Pressure as a control parameter for the lattice parameter b of Lu2Si2O7 (C2/m)

Aim of this experiment: find the pressure that brings the lattice parameter b of Lu2Si2O7 (C2/m) to 8.700 Å (tolerance 0.020 Å). Method: PET-OMat-S, as implemented in UPET. Each run must use one of the settings 0, 4, 8, 12 and 16 GPa. Other settings are not available.

The first run, at 0 GPa, gives 8.872 Å. Known from physics: pressure usually shortens the lattice parameters. With the current value too high, the search moves to 4 GPa and obtains 8.764 Å. A straight line through the last two runs reaches the target at about 6.4 GPa. The nearest available setting is 8 GPa, which gives 8.646 Å. Since 4 GPa and 8 GPa are adjacent settings and their results lie on opposite sides of the target of 8.700 Å, the search cannot go further. Neither is close enough. Of the two, 8 GPa comes nearer, giving 8.646 Å. Drawing a straight line between the two results, the target would lie at about 6.2 GPa.